Which of 10 crystals of space group P3m1 that contain nitrogen has an effective hole mass of 0.80 mₑ, within 0.09 mₑ? Each candidate is calculated in turn. The calculations use PBEsol in VASP 6.6.1. The table below shows the band gap for each candidate. These values come from earlier calculations.

| candidate | band gap (eV) |
|---|---|
| Al5Ga5C6N2 | 0.63 |
| Sc4AlGa3N8 | 2.33 |
| Y2AlGa3N6 | 1.04 |
| ScIn3N4 | 0.56 |
| YAlGa2N4 | 1.88 |
| Sc2AsN | 0.98 |
| Sc2InN3 | 1.68 |
| Y2AsN | 1.10 |
| La2AsN | 0.74 |
| YAl7N8 | 2.60 |

The candidates are crystals of space group P3m1 that contain nitrogen. For such crystals of space group P3m1 that contain nitrogen, earlier results link a larger band gap with a larger effective hole mass in most cases. The choice relies on this link. Sc4AlGa3N8 is calculated first. Its effective hole mass is 3.48 mₑ. The result is above the target. So a crystal with a smaller band gap comes next: ScIn3N4, at 0.56 eV. It yields 0.31 mₑ. A straight line through the last two results puts the target at a band gap of about 0.83 eV. Of the remaining candidates, La2AsN comes nearest, at 0.74 eV. It gives 0.83 mₑ. That is the crystal looked for. No further candidates are needed.